Tuning the volume per atom of TiFe2Sn (Heusler) by biaxial strain in the (001) plane

We search for the biaxial strain in the (001) plane that brings the volume per atom of TiFe2Sn (Heusler) to 13.034 Å³. The tolerance is 0.020 Å³. All runs use r2SCAN in VASP. The runs are limited to -2.4, -1.6, -0.8 and 0 %.

The first run, at -1.6 %, gives 13.182 Å³. The value so far is too high. We know that stretching a crystal usually gives it more volume. This points to -2.4 % as the next setting. It gives 13.047 Å³. This is close enough to the target of 13.034 Å³. The search is complete.